## Crystals that contain cobalt screened by maximum atomic spin moment

The target was a maximum atomic spin moment of 1.74 μB, within 0.10 μB, among 12 crystals that contain cobalt. Each candidate was calculated separately with PBE in VASP 6.6.1.

The density of states near the Fermi level of each candidate was known from earlier calculations and is listed in the table below.

| candidate | structure | DOS within 0.2 eV of the Fermi level (states/eV per atom) |
|---|---|---|
| Co2Cu | C2/m | 0.87 |
| TiAlCoMo | F-43m | 1.08 |
| MnCoNiSn | F-43m | 0.85 |
| LaCo2P2 | I4/mmm | 0.71 |
| Co4Pd | Immm | 1.11 |
| SrCo2SeC | I4mm | 0.72 |
| MnFe2Co2 | Fmmm | 1.37 |
| Al5CoNi3Ru | Amm2 | 0.47 |
| Fe2Co3Pt3 | Pmmm | 0.90 |
| InCo2Sb | P-6m2 | 0.81 |
| Al4Co2WMo | Pmm2 | 0.79 |
| Co2PbCO | Fmmm | 0.48 |

Earlier results for crystals that contain cobalt had shown that those with a higher density of states near the Fermi level mostly had a larger maximum atomic spin moment. This guided the choice of candidates.

The first candidate, Al5CoNi3Ru, gave a maximum atomic spin moment of 0.63 μB.

This was too low, so a crystal with a higher density of states near the Fermi level came next: LaCo2P2, with 0.71 states/eV per atom. It gave 0.46 μB.

Against the rule of thumb, the result for LaCo2P2 lay further from the target than before. The density of states near the Fermi level thus did not account for everything, and the search proceeded. A result that low called for a higher density of states near the Fermi level. The next candidate, TiAlCoMo, with a density of states near the Fermi level of 1.08 states/eV per atom, gave 1.38 μB.

The value lay below the target. Co4Pd, with a higher density of states near the Fermi level of 1.11 states/eV per atom, was calculated next and gave 1.78 μB.

The search ended with Co4Pd, whose result of 1.78 μB met the target. In total, four runs were made.